In this exercise we look for the biaxial strain in the (001) plane at which MnHgTe2 (P-4m2) has a band gap of 0.527 eV, within 0.008 eV. The calculations are done with LDA in GPAW 26.7.0. The calculations were done on structures relaxed beforehand with a separate method, PBE. The setting cannot be varied freely here, because results can be obtained at -1.5, -0.75, 0, +0.75 and +1.5 % and at no other values.

Our first run is made at 0 %, and it gives 0.503 eV. That lies too low, but with only one result we cannot yet tell which way to move. A second run at +1.5 % gives 0.423 eV. From a linear estimate through the last two runs, the target should lie near −0.45 %. The closest setting on offer is −0.75 %, which gives 0.543 eV. Both neighbouring settings, −0.75 % and 0 %, miss the target of 0.527 eV, one from each side, and neither comes within the tolerance. We therefore take the closer, −0.75 %, with 0.543 eV. A linear estimate between the two results suggests that the target would be met at about −0.45 %, a setting not among those available.